**Searching crystals that contain aluminium for a chosen band gap**

Among 8 crystals that contain aluminium, we look for one whose band gap is 1.4 eV, give or take 0.1 eV, using PBE in the unnamed plane-wave code to calculate one candidate after another. Earlier calculations supply one number per candidate, the volume per atom:

```
candidate	volume per atom (Å³)
Al2BN3 (Cmc2_1)	8.89
NbAlO4 (Cmc2_1)	12.31
Al2Ga2SiGeO10 (P1)	12.03
ScAlGaN3 (C2/c)	9.98
AlInP2 (P-4m2)	23.44
Al5Ni2Cu3 (P4/mmm)	12.85
AlPd3Pb2 (R-3m)	19.35
Al4Pt3 (C2/m)	17.76
```

The search is guided by earlier results for crystals that contain aluminium, in which a larger volume per atom usually came with a smaller band gap.

The search starts with Al5Ni2Cu3, whose band gap turns out to be 0.0 eV. The value falls short, which calls for a smaller volume per atom. Next comes Al2BN3, with 8.89 Å³, and it yields 4.7 eV. A linear estimate from the last two results points to a volume per atom near 11.67 Å³. The closest remaining candidate is Al2Ga2SiGeO10, with 12.03 Å³, and its result is 3.3 eV. That is too high, so the next candidate should have a larger volume per atom: NbAlO4, at 12.31 Å³. It gives 3.2 eV. The search ends without a match. Going by the results so far and the rule that steered the search, the crystal sought should have a volume per atom between 12.31 Å³ and 12.85 Å³, yet none of the untried candidates falls in that range. The closest result came from Al5Ni2Cu3, at 0.0 eV.